We sought the number of layers at which the ionisation energy of SnF4 (I4/mmm) reaches 11.274 eV, within 0.002 eV, using LDA calculations in CP2K 2026.2. Runs can be carried out only at 1, 2, 3 and 4 layers, with no intermediate settings.

The search starts at 2 layers with a result of 11.265 eV. Being too low, this value called for a second run to establish the direction, and at 3 layers we find 11.267 eV.

Moving in the same direction to 4 layers, since the last step had not gone far enough, we find 11.273 eV. The value is within the tolerance, which ends the search.

The table below lists all of the runs described above, in the order in which they were carried out.

```
layers  ionisation energy (eV)
2                       11.265
3                       11.267
4                       11.273
```